This search covers 12 crystals of space group Pm. The aim is a Young's modulus of 118.6 GPa, with a tolerance of 5.0 GPa, and the Young's modulus is computed with PET-OMat-S in UPET for one candidate at a time.

Previous calculations supply the volume per atom of each candidate. They are summarised in the following table.

| candidate | volume per atom (Å³) |
|---|---|
| VPd2PtSi4 | 14.786 |
| La2ScTiO6 | 15.857 |
| Zr2Ni4PdIrSi8 | 14.342 |
| Co2Ag2SiGe3 | 15.591 |
| Co2PdRuGe4 | 14.614 |
| V3Ga3N8 | 12.893 |
| Co2Ni8PdPt | 11.672 |
| Ni2PtIrSi4 | 13.530 |
| ZrIrMo2Si4 | 14.997 |
| HfV3Si3Ge | 14.609 |
| Al8GaInP10 | 21.376 |
| CsBaSb4 | 41.434 |

Within crystals of space group Pm, earlier results link a larger volume per atom to a lower Young's modulus in most cases. This relation shapes the choice of candidates.

A first run for CsBaSb4 yields 24.9 GPa.

Since the value is too low, we picked Al8GaInP10, which has a smaller volume per atom of 21.376 Å³. The result is 114.5 GPa.

That matches the target of 118.6 GPa within the tolerance, and the search ends after two runs.